Screening of crystals of three elements for a target minimum direct gap

Among 14 crystals of three elements, one with a minimum direct gap of 2.48 eV, within 0.20 eV, is to be found. Candidates are calculated one at a time with HSE06 in VASP 6.6.1. Relaxation of the structures was done earlier, with r2SCAN, a different method.

For guidance, the already known mean atomic mass of every candidate is tabulated below.

| candidate | structure | mean atomic mass (u) |
|---|---|---|
| SiGe4Sn | P2_1 | 72.89 |
| IrSbS | P2_13 | 115.35 |
| Si3GeO8 | Pmmm | 23.74 |
| LiBO2 | P2_1/c | 12.44 |
| GaInN2 | R-3m | 53.14 |
| YIn3N4 | Pm-3m | 61.17 |
| MgZn3S4 | P-43m | 43.59 |
| MgTa2O6 | Cmmm | 53.58 |
| Al2Ga3Sb5 | R3m | 87.19 |
| CsScSe2 | R-3m | 83.95 |
| Si2GeN4 | P2_1/m | 26.40 |
| MgBeC4 | Cmmm | 13.56 |
| PtSbAs | P2_13 | 130.59 |
| GaAgO2 | R-3m | 52.40 |

Previous results for crystals of three elements indicate that a higher mean atomic mass mostly comes with a smaller minimum direct gap. Candidates were chosen with this in mind.

The search starts with PtSbAs, for which a minimum direct gap of 0.82 eV is obtained. To bring the result up, IrSbS is calculated next, with a lower mean atomic mass of 115.35 u. It gives 2.34 eV. This crystal meets the target. The search was completed in two runs.